**Which of the crystals of space group P-3m1 has the wanted basal-plane lattice thermal conductivity at 300 K**

Among 13 crystals of space group P-3m1, we search for a basal-plane lattice thermal conductivity at 300 K of 11 W/(m K), with a tolerance of 1 W/(m K). The basal-plane lattice thermal conductivity at 300 K is calculated for one candidate after another, with PBEsol in VASP 6.6.1. Below is the Debye temperature of each candidate. These numbers are from earlier calculations.

```
candidate   elastic Debye temperature (K)
Sc2Ga3InN6                            607
Al2GaN3                               966
SrCd2As2                              251
NaLi2LaBi2                            239
Sc2Al3InN6                            833
BaCaLi2Sb2                            280
AlGa2N3                               815
MgZn2O3                               580
Lu2InN3                               449
CaZn2P2                               425
KIrS2                                 318
Sc2AlN3                               916
Pb3SeS2                               223
```

Earlier results for crystals of space group P-3m1 show a trend. Those with a higher Debye temperature mostly have a higher basal-plane lattice thermal conductivity at 300 K. I used this to choose the next candidate.

The first candidate is Pb3SeS2. Its basal-plane lattice thermal conductivity at 300 K comes out as 1 W/(m K). That value is too low. We move to a higher Debye temperature and take MgZn2O3, whose Debye temperature is 580 K. The result is 8 W/(m K). A straight line through the last two results puts the target at a Debye temperature of about 733 K. Of the crystals left, AlGa2N3 comes closest, at 815 K. It gives 12 W/(m K). This result is within the tolerance, so the search is over. This is the crystal we wanted.